This search looked among 15 crystals that contain chlorine for one with a density of 1.89 g/cm³, within 0.20 g/cm³, calculating one candidate after another with LDA in VASP 6.6.1.

Each candidate's mean atomic mass, known beforehand, is given in the table below.

\begin{tabular}{lrr}
\hline
candidate & structure & mean atomic mass (u) \\
\hline
AgCl & CsCl type & 72 \\
NaCl & zinc blende & 29 \\
KNaCl2 & R-3m & 33 \\
KCl & P6\_3/mmc & 37 \\
SrAl2Cl2 & P-3m1 & 42 \\
NaCl & CsCl type & 29 \\
Li3ClO & Pm-3m & 14 \\
CsRbCl3 & cubic perovskite & 65 \\
Cs2GeCl & P4/mmm & 93 \\
BiClO & P4/nmm & 87 \\
CaHCl & P4/nmm & 26 \\
Rb2NaGaCl6 & Fm-3m & 48 \\
Rb3ClO & Pm-3m & 62 \\
SrCl2 & fluorite & 53 \\
KCl & rock salt & 37 \\
\hline
\end{tabular}

The candidates were ordered using earlier results for crystals that contain chlorine: in those, a higher mean atomic mass mostly meant a higher density.

SrAl2Cl2 came first and gave a density of 2.89 g/cm³.

Being too high, the result pointed to a lower mean atomic mass. NaCl (zinc blende) (29 u) was calculated next and gave 1.77 g/cm³.

That result was within the tolerance, and the search among the crystals ended with this one.